Using PBEsol in FLEUR MaX-R8.1, I searched for the pressure at which Na2Te (antifluorite) has a minimum direct gap of 2.479 eV, to within 0.030 eV. The available runs cover 0, 1.5, 3, 4.5 and 6 GPa and nothing in between.

At 0 GPa the result is 2.029 eV.

My first run used a setting at one end of the available range, and the value came out too low. That left only the settings on one side. I ran 1.5 GPa next, and it gave 2.200 eV.

A linear estimate gives about 3.9 GPa. The nearest available setting is 4.5 GPa, and there the value is 2.471 eV.

That is within the tolerance, so I ended the search here after three runs.